**Crystal selection by Fermi velocity among elemental crystals**

Among 12 elemental crystals, a crystal with a Fermi velocity of 16.4 ×10⁵ m/s (tolerance 0.4 ×10⁵ m/s) is sought. Each candidate is calculated separately with PBE+D2 in Quantum ESPRESSO. The volume per atom of each candidate, known from earlier calculations, is listed below.

```
candidate	structure	volume per atom (Å³)
Ni	fcc	10.35
Se	C2/m	22.31
Tc	hcp	13.99
Co	fcc	10.44
Sn	I4_1/amd	27.00
Se	Pm-3m	21.88
Sn	bcc	27.55
Sn	fcc	29.49
Ru	hcp	13.31
Co	hcp	10.35
Ag	P6_3/mmc	17.58
Ag	fcc	17.36
```

Earlier results for elemental crystals show that those with a larger volume per atom mostly have a higher Fermi velocity. This guides the choice of candidates. Candidate 1: Ag (fcc). Calculated Fermi velocity: 14.0 ×10⁵ m/s. To raise the result, Se (Pm-3m) is chosen, whose volume per atom is larger (21.88 Å³). Its value is 16.3 ×10⁵ m/s. The search is complete: the crystal sought has been identified after two runs.